## Matching a target density among crystals that contain tin

The question was which of 11 crystals that contain tin had a density of 6.37 g/cm³, within 0.07 g/cm³. The density was calculated for one candidate at a time with r2SCAN in VASP. The candidates are listed below with their known mean atomic mass.

\begin{tabular}{lr}
\hline
candidate & mean atomic mass (u) \\
\hline
PtSnS4 (P2/m) & 73.67 \\
SnSb2Te2Se2 (R-3m) & 110.77 \\
Zr3Sn (Pm-3n) & 98.10 \\
Ge4SnC (I-4m2) & 70.21 \\
Sn2TeSe (R-3m) & 111.00 \\
SnPbSeS (R3m) & 109.24 \\
Sn5C3 (Cm) & 78.70 \\
Si3Ge4Sn (Pm) & 61.69 \\
InAg3Au3Sn (P3m1) & 143.51 \\
HfSiGeSnO8 (P-1) & 43.83 \\
Zn3Sn2O5 (Imm2) & 51.36 \\
\hline
\end{tabular}

Among crystals that contain tin, a higher mean atomic mass had mostly gone with a higher density in earlier results. The choice was guided by this.

Ge4SnC was calculated first. Its density was 5.65 g/cm³. The value lay below the target, so Sn5C3, with a higher mean atomic mass (78.70 u), followed. It gave 6.41 g/cm³. This was the crystal sought, and the search ended after two runs.